## The bulk modulus of crystals of four elements: picking a crystal that meets a target

We are looking for a bulk modulus of 173.0 GPa, within 5.0 GPa, among 13 crystals of four elements. The bulk modulus is calculated for one crystal at a time, with BEEF-vdW in VASP 6.6.1.

For each candidate, the mean nearest-neighbour distance is known from earlier calculations and is shown in the table.

| candidate | structure | mean nearest-neighbour distance (Å) |
|---|---|---|
| TiZn2GeO6 | R3 | 1.918 |
| Al2CuAgTe4 | I-4 | 2.680 |
| Sr2NbAlO6 | Fm-3m | 2.111 |
| MgSn3C4N8 | R-3m | 1.544 |
| Al4Co2RhRu | I4/mmm | 2.529 |
| NbAlPb2O6 | Fm-3m | 2.130 |
| InCuSeS | Pmm2 | 2.436 |
| AlGaIn2Sb4 | P-4m2 | 2.771 |
| Ca2NbAlO6 | Fm-3m | 2.075 |
| Al4Co2AgRu | I4/mmm | 2.507 |
| Ti4PdPt3Ge4 | P-43m | 2.592 |
| MgSnPbTe3 | P3m1 | 3.146 |
| MgSnPbS3 | P3m1 | 2.825 |

Among crystals of four elements, a larger mean nearest-neighbour distance has mostly gone with a lower bulk modulus in earlier results, which tells us where to look. Our first calculation is for AlGaIn2Sb4, and it gives a bulk modulus of 38.9 GPa. Being below the target, the result points to a smaller mean nearest-neighbour distance. For TiZn2GeO6 (mean nearest-neighbour distance 1.918 Å), the calculation gave 170.8 GPa. That meets the target: TiZn2GeO6 gives 170.8 GPa, close enough to 173.0 GPa. The search took two runs.